The question here is at which pressure the volume per atom of CoNi3SiGe (P3m1) reaches 10.84 Å³, within 0.02 Å³. Calculations with r2SCAN in VASP 6.6.1 answer it. Since the calculations can only be done at 0, 3, 6 and 9 GPa, the question really comes down to which of these settings gets closest.

I started at 9 GPa, which gives 10.57 Å³.

The current result is too low, and pressure lowers the volume per atom. Putting those two together, the next setting to try was 3 GPa. It gave 10.83 Å³.

That is close enough to 10.84 Å³, so no further runs were needed.